# Biaxial strain in the (0001) plane as a control on the band gap of Zn2SiSnO6 (R3)

At which biaxial strain in the (0001) plane does the band gap of Zn2SiSnO6 (R3) reach 2.014 eV, within 0.020 eV? I answer this question with calculations using optB88-vdW in SIESTA 5.4.2. The geometries come from an earlier relaxation with PBE. The available data are limited to the settings 0, +1, +2 and +3 %.

I started the search at 0 %, where the value comes out as 2.178 eV. I began at one end of the range of settings, and the result there was too high. All remaining candidates lie on the opposite side, so the second run uses +1 %. It gives 2.024 eV. This meets the target of 2.014 eV within the tolerance, which concludes the search.